## Finding the share of Ga replaced by B that gives ScAlGa2N4 (P3m1) a chosen lattice parameter c

The task is to find the share of Ga replaced by B at which ScAlGa2N4 (P3m1) has a lattice parameter c of 10.499 Å, within 0.040 Å. The calculations are carried out with r2SCAN in VASP 6.6.1. Calculations are possible at 0, 16.7, 66.7, 83.3 and 100 %, but not at any setting in between.

Starting at 83.3 %, we obtain 9.824 Å.

The result is below the target. To find which way to go, we make a second run at 16.7 %, which gives 10.330 Å.

The last step went in the right direction but not far enough, so the next run is at 0 %. It gives 10.491 Å.

This is within the tolerance, so the search stops here.